**Picking a crystal from crystals that contain germanium by its effective electron mass**

Goal: find which of 10 crystals that contain germanium comes to an effective electron mass of 0.790 mₑ, within 0.030 mₑ. I ran r2SCAN in VASP, one candidate after another.

I collected the band gap of the candidates from earlier calculations in this table:

| candidate | structure | band gap (eV) |
|---|---|---|
| CsGeIBr2 | Amm2 | 1.030 |
| Hf3GeO8 | Pmmm | 2.238 |
| ZrGeO4 | P-42_1m | 3.149 |
| Y2Ge2O7 | C2/m | 4.695 |
| KGeAsO | R3m | 0.922 |
| LuNbSiGeO8 | I-4m2 | 3.335 |
| ZrSiGe2O8 | Pm | 2.113 |
| SiGe5N8 | F-43m | 2.473 |
| Ge8Te5Se3 | Cm | 0.385 |
| CdCu2GeS4 | Aem2 | 0.469 |

For crystals that contain germanium, earlier results point to a pattern: a larger band gap usually comes with a larger effective electron mass. That is what I went by here. First candidate: KGeAsO, with 0.415 mₑ. Since the result is below the target, I picked ZrSiGe2O8, with a larger band gap of 2.113 eV. Its result is 0.556 mₑ. That is too low, so next is a crystal with a larger band gap: Hf3GeO8, with 2.238 eV. It gives 0.374 mₑ. Hf3GeO8 broke the rule of thumb, moving away from the target, so band gap is only a rough guide. The search continued. To bring the value up I chose ZrGeO4, with a larger band gap (3.149 eV). It gives 0.806 mₑ. This crystal fits the target within the tolerance, and I stopped the search after four runs.